For Sr2HfTiO6 (P4/mmm), the pressure is sought at which the volume per atom equals 12.386 Å³ within a tolerance of 0.040 Å³. The calculations are done with PBE in CP2K. Runs are possible at 0, 4, 8 and 12 GPa, and at no intermediate or other setting.

The search begins at 0 GPa, where the result is 13.185 Å³.
The current value is too high. It is known that pressure lowers the volume per atom, so the search continues with 4 GPa, which yields 12.883 Å³.
Drawing a straight line through the last two points puts the target near 10.6 GPa. The next run is therefore made at 12 GPa, the nearest available setting, and gives 12.372 Å³.
This is within the tolerance, and the search ends here.